This entry searches 9 crystals of space group Immm for a band gap of 1.4 eV within 0.2 eV, calculating one candidate at a time by PBE+D3(BJ) in SIESTA 5.4.2.

Earlier calculations give the following values of formation energy for the candidates.

| candidate | formation energy (eV/atom) |
|---|---|
| Mg3Zn2Se5 | −0.985 |
| Mg3Zn2S5 | −1.351 |
| Mg6SiGe2 | −0.241 |
| Cs2CdClF3 | −2.471 |
| Ca2BeF6 | −3.476 |
| Ca2ZnF6 | −3.485 |
| K3BrCl2 | −2.231 |
| Ca2MgF6 | −3.894 |
| Mg3Zn2O5 | −2.437 |

Earlier results for crystals of space group Immm show that those with a higher formation energy mostly have a smaller band gap, and I use this to guide the choice. Beginning with Mg3Zn2O5, I get 2.8 eV. Too high. I therefore pick K3BrCl2, whose formation energy is higher at −2.231 eV/atom, and obtain 4.9 eV. With K3BrCl2 the value moved the wrong way, which shows that formation energy is not the only factor. I carry on. To bring the value down I take Mg3Zn2Se5, whose formation energy of −0.985 eV/atom is higher. It yields 0.7 eV. The linear estimate through the last two points is a formation energy of −1.193 eV/atom. The nearest candidate still open is Mg3Zn2S5, with −1.351 eV/atom. The result is 1.4 eV. This is the crystal I was looking for.